Finding the pressure that gives HfTi2NbO8 (Pmmm) a chosen lattice parameter a

The task is to find the pressure that brings the lattice parameter a of HfTi2NbO8 (Pmmm) to 3.0413 Å, within 0.0030 Å. Each run is a MACE-MPA-0 calculation in MACE. Runs are available only at 0, 4, 8 and 16 GPa.

The starting point is 0 GPa. There the value is 3.0705 Å.

So far the value is too high. We know that pressure usually shortens the lattice parameters. The search therefore moves to 4 GPa. The result is 3.0566 Å.

The last two runs define a straight line. That line hits the target at roughly 8.4 GPa. The run at 8 GPa, the nearest setting, gives 3.0427 Å.

This falls within the tolerance. No further runs are needed.